### A crystal with a chosen net spin moment per atom among crystals of space group P4/mmm

We look for a crystal among 10 crystals of space group P4/mmm with a net spin moment per atom of 2.8 μB. A result within 0.1 μB counts. Each candidate is calculated on its own with rSCAN in VASP 6.6.1. Before these calculations, the structures had been relaxed with a different method, PBE. We already have the density of states near the Fermi level for each candidate from earlier calculations. Here they are.

```
candidate  DOS within 0.2 eV of the Fermi level (states/eV per atom)
Ba2ZrVO6                                                         0.2
Ba2TiVO6                                                         0.2
MnFe3                                                            1.0
Co2NiAg                                                          1.0
MnNi6Pt                                                          1.0
La2VMnO6                                                         0.3
Ba2VSnO6                                                         0.2
Ba2HfVO6                                                         0.2
Mn2NiAg                                                          0.4
NiAgPt2                                                          0.8
```

Among crystals of space group P4/mmm, a higher density of states near the Fermi level mostly goes with a larger net spin moment per atom. This is known from earlier results. It guided my choice.

1. The search begins with Mn2NiAg. Its net spin moment per atom is 2.2 μB.
2. Since the result is too low, we look for a higher density of states near the Fermi level. MnFe3 has 1.0 states/eV per atom. Its result is 2.7 μB.

It meets the target within the tolerance. The search needed two runs to find this crystal.